At which pressure does the lattice parameter a of Zn4SeS3 (P3m1) come to 3.81 Å? The tolerance is 0.01 Å. To answer this, I ran PBEsol calculations in VASP. Runs are possible only at the following settings: 0, 1.5, 3 and 4.5 GPa.

The first run, at 0 GPa, gives 3.84 Å.

So far the result is too high. Since pressure usually shortens the lattice parameters, the next setting should be 3 GPa. The run with 3 GPa gives 3.79 Å.

I drew a straight line through the last two results. It meets the target at about 1.8 GPa. The nearest setting is 1.5 GPa, which gives 3.81 Å.

This is within the tolerance. The search is complete.